The task is to find which of 12 crystals that contain nitrogen has a band gap of 3.41 eV, within 0.10 eV. We calculate the band gap for one candidate at a time with optB88-vdW in Quantum ESPRESSO. Structure relaxation was done beforehand, using r2SCAN.

We already know the mean atomic mass of all candidates. Here it is:

| candidate | mean atomic mass (u) |
|---|---|
| Ti2W3N5 (P-6m2) | 71.73 |
| Y6ScGaN8 (R-3m) | 47.51 |
| SrCN2 (R-3m) | 31.91 |
| W3Mo5N8 (P-6m2) | 71.46 |
| NbMo3C2N2 (Pm) | 54.10 |
| SnCN2 (R-3m) | 39.68 |
| TiNb2MoN4 (P3m1) | 48.21 |
| CdCN2 (R-3m) | 38.11 |
| CaCN2 (R-3m) | 20.03 |
| Y6ScInN8 (R-3m) | 50.33 |
| MgCN2 (R-3m) | 16.08 |
| Zr2W3N5 (P-6m2) | 80.40 |

Among crystals that contain nitrogen, a higher mean atomic mass mostly goes with a smaller band gap, according to earlier results. That helps us decide which candidate to try.

First we calculate Zr2W3N5 and get 0.00 eV.

That is too low, so we move to a crystal with a lower mean atomic mass: CdCN2, at 38.11 u. It gives 2.26 eV.

A straight line through the last two results puts the target at a mean atomic mass of about 16.59 u. Among the remaining candidates, MgCN2 comes nearest (16.08 u), and it gives 3.77 eV.

Fitting a straight line to the last two results gives a mean atomic mass of about 21.33 u. The best match left is CaCN2 (20.03 u), which comes out at 3.47 eV.

With this result, the crystal we were after has been found.